The aim was to identify the thickness of a hydrogen-capped film with (10-10) faces at which C (P6_3/mmc) has a band gap of 2.056 eV, within 0.020 eV. To this end, PBEsol calculations were carried out with GPAW. No runs are possible at settings other than 4.3, 6.5, 8.7 and 10.8 Å.

The first calculation, performed at 4.3 Å, yielded 2.550 eV.

The first run sat at the edge of the available settings and exceeded the target. The search therefore moved inward to 6.5 Å, where the result was 2.314 eV.

As the target had not yet been reached, the setting was moved further to 8.7 Å, where 2.181 eV was obtained.

The last step went in the right direction but not far enough, so 10.8 Å was tried next. It gave 2.061 eV.

This result agrees with the target within the tolerance, so that no further runs were required.